In this section, 14 crystals of space group R3m were searched for one with a density of 4.89 g/cm³ to within 0.10 g/cm³. The runs were made one after another with r2SCAN+rVV10 in VASP. The values of the mean atomic mass, known in advance for each candidate, are collected below.

| candidate | mean atomic mass (u) |
|---|---|
| BiSbS3 | 85 |
| NbSiC2 | 36 |
| HfSi4GeN8 | 34 |
| Ge2BiSbS5 | 71 |
| MgSnTeS | 76 |
| MgPbS2 | 74 |
| ScGe2BiTe5 | 115 |
| InBAsP | 58 |
| MoTeSe | 101 |
| InGe2SbSe5 | 86 |
| GeBiSbSe4 | 103 |
| TiWGe | 101 |
| GeP | 52 |
| Al2TeSe | 65 |

Previous results had indicated that, among crystals of space group R3m, a higher mean atomic mass usually meant a higher density, and candidates were chosen with this in view.

The first crystal calculated was Al2TeSe. Its density came out at 3.84 g/cm³. As the value was below the target, MgSnTeS was calculated next, having a higher mean atomic mass, 76 u. It gave 4.94 g/cm³. This result met the target of 4.89 g/cm³ within the tolerance, so the crystal sought had been identified after two runs.